This part of the data set asks at which pressure the volume per atom of NbBiC2 (P6_3mc) reaches 18.096 Å³, within 0.030 Å³. The answer comes from calculations with PBE+D3(BJ) in VASP. Calculations exist at 0, 0.5, 1 and 2 GPa. Settings in between were not run.

Starting at 2 GPa, the calculation gives 17.807 Å³. We know that pressure lowers the volume per atom. With the value so far too low, the next run is placed at 1 GPa. It gives 18.091 Å³. Since this falls within the tolerance, the search is complete.